At what biaxial strain in the (0001) plane does the mean nearest-neighbour distance of Ti4Co7Si3Ge3 (R3m) reach 2.367 Å, to within 0.002 Å? Calculations with r2SCAN in VASP 6.6.1 answer the question. Any answer has to come from a short list, since runs are available at -3, -2, -1 and 0 % and nowhere in between.

A first calculation at 0 % comes out at 2.379 Å. At this point the value is too high. It is well established that stretching a crystal usually moves its atoms apart, so -2 % is the sensible next step. It gives 2.351 Å. A linear estimate from the last two runs points to roughly -0.9 %, so the next run is at -1 %, the nearest available, giving 2.368 Å. That lies within the tolerance, and no further runs are needed.

The table below lists every calculation described above, in the order in which it was carried out.

| strain (%) | mean nearest-neighbour distance (Å) |
|---|---|
| 0 | 2.379 |
| -2 | 2.351 |
| -1 | 2.368 |